Setting the mean nearest-neighbour distance of K3Sb (P6_3/mmc) by varying the pressure

At which pressure does the mean nearest-neighbour distance of K3Sb (P6_3/mmc) reach 3.352 Å, within 0.020 Å? Calculations with r2SCAN in VASP answer this. Runs can only be done at 0, 1, 2 and 4 GPa. Nothing in between is available.

We start at 4 GPa and obtain 3.284 Å. So far the result is too low. It is known that pressure usually brings the atoms closer together. This points to 1 GPa as the next setting, and it gives 3.464 Å. The linear estimate from the last two runs puts the target near 2.9 GPa. We run at 2 GPa, the closest setting, and obtain 3.393 Å. The search ends without a setting inside the tolerance. 3.352 Å falls between the results for 2 GPa and 4 GPa. Closest: 2 GPa, with 3.393 Å. Interpolating linearly between the two gives roughly 2.8 GPa.